**Search over biaxial strain in the (010) plane for a target band gap in In2Ge2O7 (C2/m)**

We run CP2K 2026.2 with PBE+D3 at several values of the biaxial strain in the (010) plane until the band gap of In2Ge2O7 (C2/m) lies within 0.01 eV of 1.60 eV. We take the crystal structures as relaxed with PBE and do not relax them again. The setup permits runs at 0, +1.2, +2.4 and +3.6 %. No intermediate or further settings enter the calculation.

We start at 0 % and obtain 1.67 eV. With the first setting at the edge of the range and its value too high, the search has only one direction to go. It proceeds to +2.4 %, which gives 1.52 eV.

A straight line through the last two runs reaches the target at about +1.1 %. The nearest available setting is +1.2 %, and it gives 1.60 eV. With this result inside the tolerance around the target of 1.60 eV, the search concludes after three runs.

We collect every run from the steps above in the following table, in the order of execution.

```
strain (%)  band gap (eV)
0                    1.67
2.4                  1.52
1.2                  1.60
```